At which strain along [100] under uniaxial stress does the density of TaNbN2 (Pm) reach 11.09 g/cm³, within 0.01 g/cm³? Calculations with PBEsol in VASP answer this. For this question the available settings are -2, -1, 0, +1 and +2 %, and the answer must be drawn from among them.

The first run, at -1 %, gives 11.19 g/cm³. It helps here to recall that stretching a crystal usually lowers its density. The value obtained so far is too high, so the next run uses 0 %, on the side this indicates, and yields 11.14 g/cm³. A straight line through the last two runs reaches the target at about +1.0 %. The nearest setting available is +1 %, which gives 11.09 g/cm³. With this result inside the tolerance, the search is complete. It took three runs.